I wanted to know at which share of Zn replaced by Cd the lattice parameter a of MgZn3O4 (Amm2) reaches 3.2389 Å, within 0.0100 Å. I answered this with calculations using PBEsol in VASP. Only the settings 0, 33.3, 66.7 and 100 % are open to calculation here.

I started at 33.3 %, which gives 3.3018 Å. The value is too high. With a single run the direction is not yet clear, so I tried 0 % next, which gives 3.2356 Å.

With this result the search is finished, after two runs in total. Interpolated between the runs, the value of exactly 3.2389 Å lies at about 1.7 %.